Among 14 crystals of three elements, one with a transverse speed of sound of 1.286 km/s within 0.100 km/s is sought. Candidates are calculated one after another using PET-MAD-S 1.6 in UPET. Earlier calculations give the mean nearest-neighbour distance of each candidate, as listed in the following table.

| candidate | structure | mean nearest-neighbour distance (Å) |
|---|---|---|
| Cs3IBr2 | P-6m2 | 3.706 |
| InB3N4 | P3m1 | 1.603 |
| AlAuSn2 | P-3m1 | 2.765 |
| GaH2F | P4/mmm | 1.764 |
| Ca3SnSe4 | Pm-3m | 2.981 |
| AlRu2Mo | Heusler | 2.640 |
| Zn5Te4S | R3m | 2.550 |
| Ti2AlCu | I4/mmm | 2.759 |
| Sc3SnC | Pm-3m | 2.448 |
| CuAsN2 | P1 | 1.828 |
| LaPd2Sn | P4/mmm | 3.045 |
| Sr3BiN | Pm-3m | 2.827 |
| WMoC | P2_1/c | 2.105 |
| TiWSi2 | Pmm2 | 2.609 |

Among crystals of three elements, a larger mean nearest-neighbour distance has in earlier results mostly gone together with a lower transverse speed of sound, and the selection follows this relation. The initial calculation, for WMoC, yields 2.977 km/s. The value lies above the target. The search therefore moves to Ca3SnSe4, with a larger mean nearest-neighbour distance of 2.981 Å, and obtains 2.740 km/s. As the result exceeds the target, the next candidate has a larger mean nearest-neighbour distance. This is Cs3IBr2, at 3.706 Å, which gives 1.089 km/s. The value lies below the target. The search therefore moves to LaPd2Sn, with a smaller mean nearest-neighbour distance of 3.045 Å, and obtains 1.332 km/s. With its result inside the tolerance, this crystal is the one sought, and no further candidates are examined.